This record addresses the following question: at which pressure does the mean nearest-neighbour distance of NiPtRu2 (P2/m) reach 2.600 Å, within 0.002 Å? The answer is determined by calculations with PET-OMAD-S in UPET. The search is restricted to the computed settings, namely 0, 3, 6 and 12 GPa.

The first run, at 6 GPa, gives 2.615 Å. As pressure usually brings the atoms closer together, and the value obtained so far was too high, the search continued with 12 GPa. The result was 2.599 Å. The search therefore ends, having required two runs in total.